Which of the crystals of space group I4/mmm that contain oxygen has the formation energy we want

Which of these 11 crystals of space group I4/mmm that contain oxygen has a formation energy of -2.9664 eV/atom, give or take 0.0700 eV/atom? We go through them one by one, computing the formation energy with PBEsol in VASP 6.6.1.

Here is the volume per atom for each candidate, taken from earlier calculations:

```
candidate	volume per atom (Å³)
Y2GeO4	13.050
Nd2PdO4	13.279
La2ZnO4	13.574
K3W2Br10O	30.062
CrCd2O4	11.400
Zr4TiO10	10.519
Pb5S4O	24.046
Gd2SbO2	19.615
La2CrO4	12.921
Ba2CaTi4PbO12	12.182
Ba3PdO4	17.555
```

What guides the choice is a trend in earlier results for crystals of space group I4/mmm that contain oxygen: where the volume per atom is larger, the formation energy is mostly higher too.

Beginning with Zr4TiO10, we get a formation energy of -3.3766 eV/atom.

We're below the target, so we pick Nd2PdO4, whose volume per atom of 13.279 Å³ is larger. That gives -2.6109 eV/atom.

Following a straight line through the last two results lands at a volume per atom near 11.998 Å³. Ba2CaTi4PbO12, at 12.182 Å³, is the nearest remaining match, and it gives -3.0094 eV/atom.

So the search stops here, since this crystal is the one we were after, found after three runs.